Adjusting biaxial strain in the (001) plane to reach a target volume per atom in AlNi (CsCl type)

The question is at which biaxial strain in the (001) plane the volume per atom of AlNi (CsCl type) reaches 11.93 Å³, within 0.01 Å³. Calculations with PET-OMat-S in UPET 0.3.1 are used to answer it. The accessible settings are limited to -1.5, -0.75, 0, +0.75 and +1.5 %, and the answer is therefore confined to these values.

Starting at 0 %, the calculation yielded 12.02 Å³. The present result is too high, and because stretching a crystal usually gives it more volume, the appropriate side of the range is clear. The next run, at −1.5 %, returned 11.91 Å³.

The target is enclosed by the runs at −1.5 % and 0 %. A run at −0.75 %, which lies between them, gave 11.96 Å³. The target of 11.93 Å³ is bracketed by the results for −1.5 % and −0.75 %, which are neighbours among the available settings. Both miss the tolerance, so no setting is accepted. The result for −1.5 % is the closest, at 11.91 Å³. By linear interpolation the target would be reached at about −1.20 %.